Our task is to find a crystal. It should have a surface energy of 1.564 J/m², within 0.100 J/m². The candidates are 11 films with (11-20) faces, and we calculate them one by one with r2SCAN in VASP. The next table shows one known value per candidate. It is the mean nearest-neighbour distance, taken from earlier calculations.

```
candidate,crystal structure,film,mean nearest-neighbour distance (Å)
HfB2(11-20),P6/mmm,4.7 Å,1.997
ZnSiN2(11-20),P3m1,9.1 Å,1.758
Nb2PC(11-20),P6_3/mmc,8.2 Å,2.240
Ca2BrN(11-20),R-3m,7.3 Å,2.459
HgCdTe2(11-20),P3m1,6.9 Å,2.787
HfSe(11-20),WC type,3.5 Å,2.708
Al5As3P2(11-20),R3m,4.0 Å,2.336
Y2C(11-20),R-3m,5.3 Å,2.312
AlCdAsSe(11-20),R3m,8.2 Å,2.457
InP(11-20),wurtzite,4.2 Å,2.484
TiAlN2(11-20),R-3m,7.2 Å,1.985
```

Earlier work on films with (11-20) faces gives us a hint. If the mean nearest-neighbour distance is larger, the surface energy is mostly lower. We follow this hint when choosing.

We start with Nb2PC(11-20). The calculation gives 2.578 J/m². This result is too high. So we pick a crystal with a larger mean nearest-neighbour distance. We choose InP(11-20), whose mean nearest-neighbour distance is 2.484 Å. It gives 0.556 J/m². A straight line through the last two results puts the target at a mean nearest-neighbour distance of about 2.362 Å. Of the remaining candidates, Al5As3P2(11-20) comes nearest (2.336 Å), and it gives 0.729 J/m². The result is below what we want. We turn to Y2C(11-20), which has a smaller mean nearest-neighbour distance of 2.312 Å. Its calculation gives 1.504 J/m². We are done. Y2C(11-20) gives 1.504 J/m², close enough to 1.564 J/m². In total we needed four runs.